Tuning the volume per atom of TaSi2 (P6_422) by varying the strain along [1-100] under uniaxial stress

The question was at which strain along [1-100] under uniaxial stress TaSi2 (P6_422) would have a volume per atom of 14.620 Å³, to within 0.030 Å³. Calculations with PBEsol in VASP were used to answer it. Because runs were possible at -3, -1.5, 0, +1.5 and +3 % only, the search was restricted to this set of settings.

The search began at 0 %, with a result of 14.321 Å³.

At this point the value was too low. From physics, stretching a crystal usually gives it more volume. Following this, +3 % was run next and gave 14.611 Å³.

The result was within the tolerance, and the search ended here after two runs.